# Finding the pressure that gives ZnSiN2 (Pna2_1) a chosen band gap

I tried to determine the pressure at which ZnSiN2 (Pna2_1) reaches a band gap of 3.74 eV, allowing a deviation of 0.03 eV. All runs were done with PBEsol in Quantum ESPRESSO. Runs were possible only at 0, 5, 10, 15 and 20 GPa, so I had to choose from these values.

My first run, at 0 GPa, gave 3.42 eV.
I began with the extreme setting, but the value it gave was too low. All remaining settings lay on one side of it. With 5 GPa I obtained 3.60 eV.
The straight line through the two most recent points meets the target at about 8.9 GPa, so I chose 10 GPa as the nearest possible setting. This gave 3.76 eV.
That is close enough to the target of 3.74 eV, and the search ended after three runs.